### ZnCdO2 (P3m1): setting the density by biaxial strain in the (0001) plane

At which biaxial strain in the (0001) plane does the density of ZnCdO2 (P3m1) reach 6.438 g/cm³, within 0.007 g/cm³? We answer this with PET-OMAD-S calculations in UPET 0.3.1. Settings available for runs: -2.25, -1.5, -0.75 and 0 %. Intermediate values are not covered.

A first run at 0 % yields 6.290 g/cm³. So far the result is too low. It is known that stretching a crystal usually lowers its density, so -0.75 % is the next setting to try. It gives 6.340 g/cm³. From a linear estimate the target lies at about -2.22 %. Running at the nearest setting, -2.25 %, yields 6.439 g/cm³. With this result inside the tolerance, the search is complete.